My goal was a strain normal to the plane of 1.298 % for W5Si6Ge4 (Cm), within 0.100 %, by adjusting the biaxial strain in the (001) plane. I did the calculations in MACE at the MACE-MPA-0 level. I can't choose the setting freely. The runs can be done at -2, -1, +1 and +2 % and at no other values.

I began with +2 %, which gave −1.153 %. The value so far was too low. Since a crystal that is stretched in a plane usually gets thinner across it, I knew which side to go to, and the next run at −1 % gave 0.640 %. Following a straight line through the last two results, I expected the target near −2.1 %. So I tried −2 %, the nearest setting, and got 1.324 %. This is close enough to 1.298 %, and the search ended with that run.